Calculations with vdW-DF-cx in SIESTA are used to find the shear strain between [100] and [010] at which Zr3HfSi4 (Pm) has a mean nearest-neighbour distance of 2.581 Å, within 0.001 Å. The workflow accepts 0, +1.2, +2.4 and +3.6 % as settings and no others.

The initial run is made at 0 % and gives 2.599 Å.

With the first run at an end of the range and its value too high, only one direction is left to explore. The workflow continues with +2.4 %: 2.581 Å. That lies within the tolerance, which ends the search.